# Choice of biaxial strain in the (001) plane for a set mean nearest-neighbour distance of SiC (zinc blende)

Which biaxial strain in the (001) plane gives SiC (zinc blende) a mean nearest-neighbour distance of 1.8855 Å? The tolerance is 0.0010 Å. Runs with PBE in CP2K settle this. The permitted settings are -3, -2, -1 and 0 %. Runs at other settings are not possible.

At -2 % the result is 1.8765 Å. The value so far is too low. It is known that stretching a crystal usually moves its atoms apart. The next setting is chosen on the side this points to. That setting is -1 %. It gives 1.8851 Å. The tolerance is met. The search is complete after two runs.